Which of these 14 crystals of three elements has a minimum direct gap of 5.900 eV, within 0.200 eV? We find out by running r2SCAN in VASP 6.6.1 on one candidate at a time. Before these calculations, we relax the crystal structures with a different method, PBE. We already know the mean atomic mass of every candidate, so we list it here:

| candidate | structure | mean atomic mass (u) |
|---|---|---|
| GaB2P3 | P3m1 | 30.71 |
| CsLiTe2 | P6_3/mmc | 98.76 |
| LuYO3 | R-3c | 62.37 |
| MgSiO3 | R3c | 20.08 |
| Sr2PdO3 | Immm | 54.94 |
| In4AsP3 | Amm2 | 78.39 |
| YInN2 | P4/nmm | 57.94 |
| LiNbO3 | R-3 | 29.57 |
| PbZrO3 | Pnma | 69.28 |
| Si2SnO6 | C2 | 30.10 |
| Cd2TeS | P-4m2 | 96.12 |
| Si3CO8 | Fmm2 | 18.69 |
| In8As3P5 | Pm | 81.14 |
| SnSiO4 | Cmmm | 35.13 |

For crystals of three elements, earlier results tell us something useful: when the mean atomic mass is higher, the minimum direct gap is mostly smaller. So we let the mean atomic mass steer the search.

We try LuYO3 first and find 4.331 eV. Since we're below the target, we try SnSiO4, with its lower mean atomic mass of 35.13 u. It gives 2.504 eV. The result for SnSiO4 moves away from the target, against the rule of thumb, so mean atomic mass is not all that matters. We keep searching. Since we're below the target, we try Si3CO8, with its lower mean atomic mass of 18.69 u. It gives 5.965 eV. This crystal fits 5.900 eV, and the search ends here after three runs.